Find the strain along [100] under uniaxial stress for which the effective electron mass of Zr2HfTiO8 (I-42m) is 2.879 mₑ, to within 0.008 mₑ. The effective electron mass comes from r2SCAN calculations in VASP 6.6.1. The available settings are -3, -1.5, 0, +1.5 and +3 %. There are no runs at any other setting.

We start at 0 %. That gives 2.945 mₑ. That is too high, and one run does not tell us which way to go. So a second run at -1.5 %: it gives 3.011 mₑ. On a straight line through the last two results, the target sits at about +1.5 %. At +1.5 %, the nearest setting, we get 2.900 mₑ. That moved toward the target without reaching it. The next run, further on at +3 %, gives 2.881 mₑ. This lies within the tolerance of the target, and the search is done.

Here are all the runs from above, in the order they were done.

| strain (%) | electron mass (mₑ) |
|---|---|
| 0 | 2.945 |
| -1.5 | 3.011 |
| 1.5 | 2.900 |
| 3 | 2.881 |